The question here is at which biaxial strain in the (0001) plane the band gap of LuTlPI (R3m) comes to 1.740 eV, to within 0.009 eV. Calculations with PBE+D3 in GPAW 26.7.0 are used to find it. Before these calculations, the structures were relaxed with a different method, PBE+D3(BJ). We are restricted here to a fixed set of settings, namely -3.6, -2.4, -1.2 and 0 %.

The first run, at 0 %, gives 1.586 eV. Since the first run sat at an extreme setting and gave too low a value, only one direction is left to search. The next run used -1.2 %. It gave 1.665 eV. By a linear estimate through the last two runs, the target lies near -2.3 %. The run at -2.4 %, the nearest available setting, gives 1.744 eV. This is within the tolerance, so the search ends here.